The aim is to find the strain along [100] under uniaxial stress that gives BaCaTi2O6 (Imm2) a band gap of 2.446 eV, to within 0.006 eV. Runs with PBE in CP2K 2026.2 settle the question. Runs are available only at the following settings: -3, -2, -1 and 0 %.

A first run at −3 % yields 2.330 eV. The search started at one end of the range of settings. That first value was too low, so the search has to head the other way. Trying −2 % gives 2.364 eV. A linear estimate based on the last two runs suggests +0.4 %. Since 0 % is the nearest setting available, that is where the next run goes. It gives 2.445 eV. This is close enough to 2.446 eV, so no further runs are needed.